# Tuning the mean nearest-neighbour distance of Si7SnC8 (Cm) by strain along [001] under uniaxial stress

The aim is to find the strain along [001] under uniaxial stress that gives Si7SnC8 (Cm) a mean nearest-neighbour distance of 1.899 Å, to within 0.001 Å. Runs with PBE in VASP 6.6.1 settle the question. Runs are available only at the following settings: -4.5, -3, -1.5 and 0 %.

The search starts at 0 %, which gives 1.903 Å.

So far the result is too high. It is known that stretching a crystal usually moves its atoms apart, which points the search toward -1.5 %. That run gives 1.897 Å. No setting meets the tolerance. The target of 1.899 Å lies between the results for -1.5 % and 0 %, but neither is close enough. The closest is -1.5 %, with 1.897 Å. A straight line between the two results reaches 1.899 Å at about -1.0 %.